Finding the biaxial strain in the (0001) plane that gives Ti (P6/mmm) the wanted basal-plane phonon-limited resistivity at 300 K

I looked for the biaxial strain in the (0001) plane at which Ti (P6/mmm) has a basal-plane phonon-limited resistivity at 300 K of 43.7 μΩ cm, allowing 0.5 μΩ cm either way, using PBEsol in the unnamed plane-wave code. Please keep in mind that the runs are restricted to -1.5, -1, -0.5 and 0 %.

A first run at 0 % gave a value of 50.8 μΩ cm. With the extreme setting of the first run giving too high a result, every remaining candidate lay on a single side of it. Of these, -1 % was tried next, and the calculation returned 43.5 μΩ cm. As this is within the tolerance, no further runs were needed. The search took two runs in total. Between the runs, exactly 43.7 μΩ cm would lie at about -0.973 %, by interpolation.